For MoSeS (P-6m2), the aim is a density of 6.312 g/cm³ within 0.004 g/cm³. The strain along [1-100] under uniaxial stress is varied, and each setting is calculated with LDA in CP2K. Only the settings -2.4, -1.6, -0.8 and 0 % were available for the runs.

At 0 %, the starting point, the result is 6.280 g/cm³.

With the value too low, the choice of the next setting follows from the fact that stretching a crystal usually lowers its density. Accordingly, -0.8 % is tried next, and it yields 6.310 g/cm³.

This lies within the tolerance, which completes the search.